### Biaxial strain in the (0001) plane required for a given density in Nb2W3C2N3 (P-6m2)

At what biaxial strain in the (0001) plane does the density of Nb2W3C2N3 (P-6m2) come to 12.450 g/cm³, within 0.030 g/cm³? Calculations with MACE-MPA-0 in MACE 0.3.16 answer this. The runs are restricted to -2, -1, 0, +1 and +2 %.

Run one, at +1 %, gives 12.605 g/cm³. It is known that stretching a crystal usually lowers its density. As the value obtained so far is too high, +2 % is chosen next and yields 12.438 g/cm³. This is within the tolerance of the target, and the search ends.